Target: a volume per atom of 9.46 Å³ for Al3Ga3WO12 (R3), give or take 0.02 Å³. The setting to find is the pressure. Calculations are done with PET-OMat-S+D3(BJ) in UPET 0.3.1. The available settings are 0, 3, 6 and 9 GPa. There are no runs at any other setting.

First run, at 0 GPa: 9.72 Å³.

We know that pressure lowers the volume per atom. With the current value too high, that points to 6 GPa, and the run there gives 9.46 Å³. That meets the target of 9.46 Å³ within the tolerance, which ends the search.